The runs below search for the pressure that gives CuIrWMo (Pmm2) a Fermi velocity of 4.090 ×10⁵ m/s, allowing 0.010 ×10⁵ m/s either way. They were done with PBEsol in Quantum ESPRESSO. The data set contains runs for 0, 5, 10 and 20 GPa, and for no other settings.

At 5 GPa, the first calculation gives 4.152 ×10⁵ m/s. That is too high, but one result alone does not tell which way to move. So the next run is at 0 GPa, which gives 4.089 ×10⁵ m/s. That lies close enough to the target of 4.090 ×10⁵ m/s, so no further runs are needed.